Search over pressure for a target lattice parameter a of SnF4 (C2/c)

The target was a lattice parameter a of 9.55 Å, within 0.02 Å, for SnF4 (C2/c), to be reached by choosing the pressure. The calculations were done with rVV10 in the unnamed plane-wave code. The settings open to the runs were limited to 0, 1, 2, 3 and 4 GPa.

The first run, at 0 GPa, gave 9.83 Å. At this point the result was too high. It is known that pressure usually shortens the lattice parameters, so the search moved to 2 GPa. This gave 9.56 Å. That value was close enough to 9.55 Å, and the search stopped there, having taken two runs.